Searching over biaxial strain in the (0001) plane for a target mean nearest-neighbour distance in PtRu5 (P-6m2)

At which biaxial strain in the (0001) plane does the mean nearest-neighbour distance of PtRu5 (P-6m2) come to 2.6269 Å, within 0.0006 Å? I answered this with r2SCAN calculations in the unnamed plane-wave code. The available settings are -0.75, 0, +0.75 and +1.5 %. No runs are possible between or beyond these values.

At -0.75 %, the first run gave 2.6193 Å. At this point the result was too low. It is known that stretching a crystal usually moves its atoms apart, and that told me which side to search on. The next setting was 0 %, with a result of 2.6230 Å. The last two runs put the target at about +0.79 % on a straight line. At +0.75 %, the nearest available setting, I got 2.6273 Å. Since this lies within the tolerance, no further runs were needed. The search took three runs in total.

The table below lists every run described above, in the order in which I made them.

| strain (%) | mean nearest-neighbour distance (Å) |
|---|---|
| -0.75 | 2.6193 |
| 0 | 2.6230 |
| 0.75 | 2.6273 |